Calculations with PET-MAD-S 1.6+D3(BJ) in UPET were used to find the biaxial strain in the (100) plane that brought the mean nearest-neighbour distance of WSeS (Cm) to 2.4505 Å, within 0.0010 Å. Settings available for the runs: -1.6, -0.8, 0, +0.8 and +1.6 %. Nothing in between could be run.

First run at 0 %: 2.4452 Å. So far the result was too low. It is known that stretching a crystal usually moves its atoms apart. On that basis +1.6 % was chosen next. It gave 2.4572 Å. From a straight line through the last two points, the target lay at about +0.71 %. At +0.8 %, the nearest available setting, the result was 2.4510 Å. This result was close enough to the target of 2.4505 Å, within the tolerance, and the search was finished.

The full list of runs, in order of execution, is given below.

<table>
<tr><th>strain (%)</th><th>mean nearest-neighbour distance (Å)</th></tr>
<tr><td>0</td><td>2.4452</td></tr>
<tr><td>1.6</td><td>2.4572</td></tr>
<tr><td>0.8</td><td>2.4510</td></tr>
</table>